In this exercise, the effective hole mass of 12 crystals that contain lanthanum is calculated one candidate at a time, using PBE in CP2K, until one comes within 0.050 mₑ of 2.048 mₑ. The geometries come from an earlier relaxation with PBEsol.

Earlier calculations have already provided the band gap for all the candidates, which are listed here.

| candidate | structure | band gap (eV) |
|---|---|---|
| La3YAl4O12 | Im-3m | 3.218 |
| LaY5Ta2O14 | C2/m | 3.572 |
| LaYAl2O6 | I-42m | 3.624 |
| La2Y2ScAl3O12 | P-4 | 3.494 |
| LaLuAl2O6 | I-42m | 3.814 |
| KLaHf2O6 | Pmm2 | 3.599 |
| LaScS3 | Pnma | 1.733 |
| LaYGe2O7 | C2 | 3.973 |
| La2ZnSnO6 | P4/mmm | 0.877 |
| LaScCdO4 | I4mm | 0.842 |
| LaTaS2O2 | R-3m | 0.449 |
| KLaTi2O6 | Pmm2 | 1.804 |

For crystals that contain lanthanum, previous calculations suggest that the band gap and the effective hole mass tend to rise together. We choose the next candidate on that basis.

We start with LaTaS2O2. Its effective hole mass is calculated to be 0.881 mₑ.

Too low. A larger band gap should help, so KLaHf2O6 is next, with a band gap of 3.599 eV. It gives 1.664 mₑ.

The value lies below the target, and the next choice is therefore LaYGe2O7, with a larger band gap of 3.973 eV. Its result is 2.024 mₑ.

The target of 2.048 mₑ is met within the tolerance, so this is the crystal we wanted.